For MgZnSe2 (P3m1), I determine with PBE calculations in VASP 6.6.1 the biaxial strain in the (0001) plane at which the maximum zone-centre phonon frequency without LO shift comes to 270 cm⁻¹ within 1 cm⁻¹. The settings available to me were 0, +0.8, +1.6 and +2.4 %, and I have no results in between.

The initial run at 0 % gives a value of 281 cm⁻¹. I began at an extreme of the setting range and obtained a value above the target. That left settings on one side only, and I continued with +0.8 %, which yielded 278 cm⁻¹. Following a straight line through the last two runs, the target should lie near +2.93 %. The nearest available setting, +2.4 %, gives 270 cm⁻¹. This matches the target of 270 cm⁻¹ within the tolerance, so I stopped the search after three runs.